**Adjusting the pressure to reach a set volume per atom in ZrSiC2 (R3m)**

To establish the pressure that gives ZrSiC2 (R3m) a volume per atom of 11.644 Å³ (tolerance 0.060 Å³), a series of LDA calculations was performed with Quantum ESPRESSO. Runs are available at 0, 5, 10 and 20 GPa and at no other settings.

The search started at 0 GPa, where the value obtained was 12.877 Å³. The value obtained so far was too high. Since pressure lowers the volume per atom, the next run used 5 GPa, which gave 12.526 Å³. The last two results, joined by a straight line, point to about 17.6 GPa. A calculation at the nearest available setting, 20 GPa, gave 11.686 Å³. The target is satisfied at 20 GPa, where the value is 11.686 Å³. This required three runs.

The following table gathers every run mentioned in this section, arranged in the order in which each was made.

| pressure (GPa) | volume per atom (Å³) |
|---|---|
| 0 | 12.877 |
| 5 | 12.526 |
| 20 | 11.686 |